The question here is which of 13 crystals of space group Cm has a minimum direct gap of 1.54 eV, within 0.10 eV. The minimum direct gap is calculated one candidate at a time with LAK in VASP 6.6.1. The geometries were taken from an earlier relaxation with PBEsol. The following table lists the candidates together with their known mean atomic mass.

| candidate | mean atomic mass (u) |
|---|---|
| Al2AsP | 39.96 |
| Rb2Ge2I3Br3 | 93.66 |
| Hf4TeSe7 | 116.20 |
| Mg2GeSnO6 | 33.59 |
| Y2HfSiO7 | 45.13 |
| MgZnCdO3 | 41.68 |
| AlGa2InO6 | 37.72 |
| Li7AgO4 | 18.37 |
| Zn3CdTe4 | 102.37 |
| In6AsP5 | 76.56 |
| Tl2Ge2I3Br3 | 117.44 |
| ScGaO3 | 32.54 |
| AlGa6SbAs6 | 72.62 |

For crystals of space group Cm, previous results indicate that the minimum direct gap is mostly smaller where the mean atomic mass is higher. This trend is used to choose candidates. The search begins with Hf4TeSe7. Its calculated minimum direct gap is 0.48 eV. The result lies below the target. We therefore move to a lower mean atomic mass and calculate Rb2Ge2I3Br3 (93.66 u), which yields 0.46 eV. For Rb2Ge2I3Br3 the value moved the wrong way, which shows that the mean atomic mass is not the only factor. The search continues from here. Since the value is too low, the next candidate is In6AsP5, with a lower mean atomic mass of 76.56 u. Its result is 1.50 eV. The search is complete after three runs, with this crystal as the result.